Which of 12 films that contain iron has a net spin moment per atom of 1.472 μB, within 0.070 μB? Net spin moment per atom is calculated for one candidate at a time with LDA in SIESTA 5.4.2. Input structures: relaxed with PBEsol. Table: density of states near the Fermi level per candidate, from earlier calculations.

```
candidate,crystal structure,film,DOS within 0.2 eV of the Fermi level (states/eV per atom)
Fe2Co(100),Fmmm,7.0 Å,1.11
Fe2MoB4(001),Immm,12.5 Å,0.58
FeNi2Pt(110),Pmmm,6.3 Å,1.06
Fe2Ni3(100),C2/m,10.7 Å,1.02
FeCo2Ni(110),P4/mmm,5.2 Å,1.44
Al2Fe3Rh5(110),–,"10 Å, Al at the surface",0.83
Zr2Fe3Rh5(110),–,"10 Å, Zr at the surface",1.06
MnFe3NiPt(110),P4mm,5.4 Å,1.32
FeNi2(110),Pmmm,8.1 Å,1.06
Fe3Te4S2(010),–,"9 Å, S at the surface",0.69
FeSe(10-10),–,"10 Å, Se at the surface",1.21
MnFe2(001),Fmmm,17.9 Å,1.27
```

For films that contain iron, earlier results indicate that the net spin moment per atom is mostly larger where the density of states near the Fermi level is higher. Candidates are selected accordingly.

Fe2MoB4(001) is calculated first. Result: 0.294 μB. Too low. Next candidate with a higher density of states near the Fermi level: Fe2Ni3(100) (1.02 states/eV per atom), result 1.467 μB. This is the crystal being searched for, and the search ends.